## A wanted volume per atom among crystals that contain tin

We calculate the volume per atom of 13 crystals that contain tin one after another, with r2SCAN in the unnamed plane-wave code, until one lands within 0.4 Å³ of 14.2 Å³.

The mean atomic mass of every candidate is already known:

| candidate | structure | mean atomic mass (u) |
|---|---|---|
| SnSO | P4/nmm | 56 |
| Ti3SnO8 | Immm | 33 |
| BaSrHfSnO6 | Pmmm | 62 |
| Hf2GeSnO8 | I-4m2 | 56 |
| Ba3ZrSn2O9 | P4/mmm | 59 |
| Cu4PdSn | F-43m | 80 |
| Au5Sn | C2 | 184 |
| CsSnF3 | cubic perovskite | 62 |
| SiSnC2 | P3m1 | 43 |
| CoCu2Pd3Sn6 | P-3m1 | 101 |
| Si5Sn7 | C2 | 81 |
| Cu2GeSnO6 | R3 | 41 |
| Si5Ge5SnC | Pm | 53 |

Earlier results on crystals that contain tin guide the selection. Where the mean atomic mass is higher, the volume per atom is mostly larger as well.

We start with Ti3SnO8. Its volume per atom comes out as 10.8 Å³. The value is too low. Next comes Ba3ZrSn2O9, with a higher mean atomic mass of 59 u, and it gives 14.4 Å³. This is the crystal sought. The search takes two runs in all.